Target density of LaLuO3 (P3m1) and the strain along [0001] under uniaxial stress that yields it

Using VASP with PBE, we locate the strain along [0001] under uniaxial stress at which LaLuO3 (P3m1) reaches a density of 8.185 g/cm³ to within 0.007 g/cm³. The available settings are limited to -1.6, -0.8, 0, +0.8 and +1.6 %.

The search begins at -0.8 %, which gives 8.204 g/cm³. So far the result is too high. From physics, stretching a crystal usually lowers its density. This points to +0.8 %, and the run gives 8.131 g/cm³. We narrow the range between -0.8 % and +0.8 % with a run at 0 %, which yields 8.168 g/cm³. Between -0.8 % and 0 %, two adjacent settings, the result passes the target of 8.185 g/cm³, but neither run lands within the tolerance. We report 0 % as the closest, with 8.168 g/cm³. Linear interpolation places the target at about -0.38 %.